Which of these 10 crystals that contain calcium has an elastic constant C13 of 63.17 GPa, to within 2.00 GPa? To find out, we calculate the elastic constant C13 for one candidate at a time, using PBEsol in the unnamed code. Here are the candidates together with their mean nearest-neighbour distances, taken from earlier calculations.

```
candidate	structure	mean nearest-neighbour distance (Å)
Ca2ScBiO6	R-3	2.133
CaCo2O6	P-31m	1.877
CaPd5Se	P4/mmm	2.608
Ca4In4Sb3As	R3m	2.910
Ca3Ag3SbAs2	P-62m	2.841
CaZn3Ga	I4mm	2.621
Ca3MgO4	P4/mmm	2.233
CaLiBi	P4/nmm	2.997
CaMg2Bi2	P-3m1	2.989
Ca2AsH	P4/mmm	2.522
```

Let us use what is already known about crystals that contain calcium. For these crystals, earlier results show that a larger mean nearest-neighbour distance mostly comes with a lower elastic constant C13, and this helps us decide which candidate to try.

To begin, we calculate CaCo2O6 and obtain an elastic constant C13 of 76.67 GPa.

The result is above the target. Moving to a larger mean nearest-neighbour distance leads to Ca2ScBiO6, whose mean nearest-neighbour distance is 2.133 Å. The calculation gives 76.74 GPa.

The result for Ca2ScBiO6 does not follow the rule of thumb and moves away from the target. So we should not rely on the mean nearest-neighbour distance alone. The search continues. To bring the value down, a crystal with a larger mean nearest-neighbour distance is needed. Ca3MgO4, with a mean nearest-neighbour distance of 2.233 Å, gives 63.24 GPa.

The calculation for Ca3MgO4 gives 63.24 GPa, which is close enough to 63.17 GPa. We are done after three runs.